### Choosing the thickness of a film with (110) faces to tune the mean nearest-neighbour distance of MgO (rock salt)

Using Quantum ESPRESSO 7.5 and PBEsol, we sought the thickness of a film with (110) faces at which the mean nearest-neighbour distance of MgO (rock salt) comes to 1.99 Å, with a tolerance of 0.01 Å. The possible settings are 6, 8.9, 11.9 and 14.9 Å, and no others.

At 8.9 Å, the starting value is 2.03 Å. The value is too high. With only one point, the direction is unclear, so we try 14.9 Å, which gives 2.06 Å.

The step went astray. At 6 Å, on the other side, the result is 2.00 Å. That matches 1.99 Å within tolerance, so the search stops here, after three runs.